# Finding the strain along [001] under uniaxial stress at which Cd5SeS4 (Imm2) reaches a given volume per atom

Using PBEsol in VASP, we search for the strain along [001] under uniaxial stress at which the volume per atom of Cd5SeS4 (Imm2) lies within 0.010 Å³ of 25.368 Å³. In this exercise the calculations can be carried out only at the settings -2.4, -1.2, 0, +1.2 and +2.4 %, so the answer must be chosen from among these values.

A first calculation at -2.4 % yields 25.349 Å³. So far the value is too low. Since stretching a crystal usually gives it more volume, the next setting should lie on the side that corrects this, and we therefore try 0 %, which gives 25.451 Å³.

With the target bracketed by the runs at -2.4 % and 0 %, we take -1.2 % as the next setting and find 25.401 Å³. Both neighbouring settings, -2.4 % and -1.2 %, miss the target of 25.368 Å³, one from each side, and neither comes within the tolerance. We therefore take the closer, -2.4 %, with 25.349 Å³. A linear estimate between the two results suggests that the target would be met at about -2.0 %, a setting not among those available.